## Which of the crystals that contain nitrogen has the effective electron mass we want

Let's search 9 crystals that contain nitrogen for one whose effective electron mass comes to 0.25 mₑ, within 0.03 mₑ, calculating one candidate at a time with vdW-DF-cx in SIESTA. Before any of these calculations, the crystal structures had been relaxed with PBEsol, which is another method.

Here is the minimum direct gap for every candidate, taken from earlier calculations:

```json
[
  {"candidate": "CaAsCN", "structure": "R3m", "minimum direct gap (eV)": 1.529},
  {"candidate": "Hf3N2O3", "structure": "Cmcm", "minimum direct gap (eV)": 3.385},
  {"candidate": "Sc4GaInN6", "structure": "Cm", "minimum direct gap (eV)": 1.373},
  {"candidate": "Sc4AlInN6", "structure": "Cm", "minimum direct gap (eV)": 1.382},
  {"candidate": "Si3Ge3N8", "structure": "R3", "minimum direct gap (eV)": 3.111},
  {"candidate": "InAlN2", "structure": "P3m1", "minimum direct gap (eV)": 1.091},
  {"candidate": "Hf3Si3N8", "structure": "R3", "minimum direct gap (eV)": 2.719},
  {"candidate": "ScInN2", "structure": "R-3m", "minimum direct gap (eV)": 1.492},
  {"candidate": "YSc4InN6", "structure": "Cm", "minimum direct gap (eV)": 1.125}
]
```

We can lean on earlier results here. For crystals that contain nitrogen, a larger minimum direct gap mostly comes with a larger effective electron mass.

The first candidate is Sc4AlInN6, and it gives 0.39 mₑ.

The value is too high. A crystal with a smaller minimum direct gap is taken next, InAlN2 (1.091 eV), and gives 0.16 mₑ.

If the change between the last two results were linear, the target would sit at a minimum direct gap of about 1.205 eV. Among those left, YSc4InN6 is closest at 1.125 eV. It gives 0.30 mₑ.

So this is where the search ends up after three runs. From the results so far and the rule we used to steer it, the crystal we want should have a minimum direct gap between 1.091 eV and 1.125 eV, with 0.25 mₑ as the goal. None of the candidates we haven't tried yet falls inside that range. The closest result was for YSc4InN6, at 0.30 mₑ.